Which of 13 crystals of space group Cm has an effective electron mass of 0.202 mₑ, within 0.010 mₑ? This is answered by calculating the effective electron mass of one candidate at a time, with LDA in CP2K. Structural relaxation was done beforehand with PBE, and the values here were calculated on those structures. Previous calculations provide the minimum direct gap of each candidate. They are summarised in the table below.

| candidate | minimum direct gap (eV) |
|---|---|
| B6PN5 | 2.14 |
| Al4GaSb5 | 0.82 |
| ScAl3In4N8 | 0.99 |
| Ge5Te4S | 0.67 |
| Y2ScInN4 | 1.26 |
| Zn6Te5S | 0.62 |
| AlGaInN3 | 1.25 |
| Na2Bi2TeS3 | 1.10 |
| ScAlIn2O6 | 2.07 |
| AlGaIn2O6 | 1.31 |
| AlGa2In3N6 | 0.55 |
| Al3GaIn4N8 | 0.73 |
| Sc2AlIn2BN6 | 1.42 |

Among crystals of space group Cm, earlier results suggest that a larger minimum direct gap mostly goes with a larger effective electron mass. The search uses this to choose the next candidate.

For the first candidate, B6PN5, the calculation gives 0.433 mₑ. That is above the target. The next candidate therefore has a smaller minimum direct gap: Na2Bi2TeS3, at 1.10 eV, which gives 0.186 mₑ. A linear estimate from the last two results places the target near a minimum direct gap of 1.17 eV. The closest remaining candidate is AlGaInN3, at 1.25 eV. It gives 0.161 mₑ. AlGaInN3 did not follow the rule of thumb: its result lies further from the target. The minimum direct gap is therefore not all that matters. The search goes on. To bring the result up, the search picks a crystal with a larger minimum direct gap: Sc2AlIn2BN6 (1.42 eV). It gives 0.243 mₑ. Drawing a straight line through the last two points gives a minimum direct gap of roughly 1.33 eV for the target, and the nearest remaining candidate, AlGaIn2O6 (1.31 eV), yields 0.206 mₑ. The search stops here, since this crystal is the one that was looked for.